At which pressure does the mean nearest-neighbour distance of SiC (wurtzite) reach 1.874 Å, within 0.001 Å? This is determined here through PET-MAD-S 1.6+D3(BJ) calculations in UPET 0.3.1. Only the settings 0, 1.5, 3 and 6 GPa are accessible to the calculations.

At 0 GPa, the initial calculation yields 1.879 Å. At this stage the result is too high. It is known that pressure usually brings the atoms closer together. The search therefore moves to 3 GPa, where the value is 1.870 Å. On a linear estimate from the last two runs, about 1.7 GPa is required. The run at 1.5 GPa, closest to this, gives 1.874 Å. The target is thereby reached within the tolerance, which ends the search after a total of three runs.

All runs are summarised in the following table in chronological order.

| pressure (GPa) | mean nearest-neighbour distance (Å) |
|---|---|
| 0 | 1.879 |
| 3 | 1.870 |
| 1.5 | 1.874 |